On finding a specified electron affinity among films that contain nitrogen

The question is which of 10 films that contain nitrogen has an electron affinity of 4.60 eV, within 0.06 eV. The electron affinity is calculated for one candidate at a time with r2SCAN in the unnamed code. The crystal structures had previously been relaxed with PBE. Earlier calculations provide the band gap for all candidates. These values are collected below.

| candidate | crystal structure | film | band gap (eV) |
|---|---|---|---|
| AlWMo2N4(010) | Cm | 6.2 Å | 0.24 |
| GaIn3N4(010) | Cm | 8.7 Å | 0.73 |
| ScAlIn2N4(010) | Cm | 3.4 Å | 1.94 |
| AlGaIn3As3N2(010) | Cm | 5.8 Å | 0.83 |
| GaIn2As2N(100) | Imm2 | 3.9 Å | 1.79 |
| Ga3InN4(010) | Cm | 8.3 Å | 1.35 |
| ZnSnN2(100) | Pca2_1 | 5.9 Å | 0.60 |
| ScAlGaN3(010) | C2/c | 4.6 Å | 1.08 |
| GaInN2(11-20) | R3m | 8.5 Å | 0.83 |
| In4P3N(11-20) | R3m | 4.1 Å | 1.89 |

For films that contain nitrogen, previous calculations indicate that the electron affinity is mostly smaller where the band gap is larger. The candidates are selected on this basis. The first calculation, for ScAlGaN3(010), yields an electron affinity of 3.13 eV. The result falls short of the target. The next candidate is therefore ZnSnN2(100), whose band gap is smaller at 0.60 eV. Its result is 4.65 eV. This is the crystal that was looked for, and the search stops here.